Here we search for a maximum zone-centre phonon frequency without LO shift of 118 cm⁻¹, within 10 cm⁻¹, among 15 crystals of space group Fm-3m. Candidates are calculated one at a time with PET-MAD-S 1.6 in UPET 0.3.1. We start from the mean nearest-neighbour distance of each candidate, which earlier calculations provide. The values are collected below.

| candidate | mean nearest-neighbour distance (Å) |
|---|---|
| Na2TlWF6 | 2.3120 |
| KNa2InF6 | 2.3227 |
| Tl2HgBiF6 | 2.4843 |
| K6NCl3 | 2.9085 |
| Na2PbClF6 | 2.3876 |
| Cs2CdPbCl6 | 2.8899 |
| AlPt7 | 2.7733 |
| Cs2AuPdF6 | 2.3114 |
| K2AgWCl6 | 2.6777 |
| InMo3 | 2.7902 |
| Rh7Sn | 2.7252 |
| Tl6I3N | 2.9561 |
| Na2ScAuF6 | 2.2591 |
| K2TlWF6 | 2.3297 |
| SrGeF6 | 1.8758 |

To choose the next candidate, we use a trend seen in earlier results for crystals of space group Fm-3m: those with a larger mean nearest-neighbour distance mostly have a lower maximum zone-centre phonon frequency without LO shift.

1. For Cs2CdPbCl6, our first candidate, the calculation gives 284 cm⁻¹.
2. Too high. Next is Tl6I3N, whose mean nearest-neighbour distance is larger, at 2.9561 Å. Its result is 120 cm⁻¹.

We are within the tolerance now, so the search stops here with this crystal after two runs.